We calculate the density of 16 crystals that contain phosphorus one by one with rev-vdW-DF2 in VASP until one reaches 2.292 g/cm³ within 0.200 g/cm³. We already know the mean atomic mass of all candidates, as the following table shows.

```
candidate  structure  mean atomic mass (u)
Pb3AsPO8         R3m                 65.81
WMoP2I2       Pmc2_1                 99.26
SiPI            P3m1                 61.99
AsP              R3m                 52.95
CdSiP2           R3m                 50.61
TiWP2I2        P-6m2                 91.24
Mn2PCl          P4mm                 44.08
Sb2PCl          P3m1                 77.49
AlB5P2N4        P3m1                 16.58
YbGePI           R3m                100.89
ZnCdPBr          R3m                 72.17
VMoP2I2        P-6m2                 77.11
BSbAsP           R3m                 59.62
BP             P-6m2                 20.89
Ti2PTe2         R-3m                 76.38
HgSiPN         P-6m2                 68.41
```

For crystals that contain phosphorus, earlier results show that the density mostly rises with the mean atomic mass, with a higher mean atomic mass giving a higher density. This steers the search. Our first calculation, for CdSiP2, yields a density of 3.801 g/cm³. The result is too high, so we move to a crystal with a lower mean atomic mass: BP, with 20.89 u. It gives 2.173 g/cm³. This is the crystal in question, and the search ends after two runs.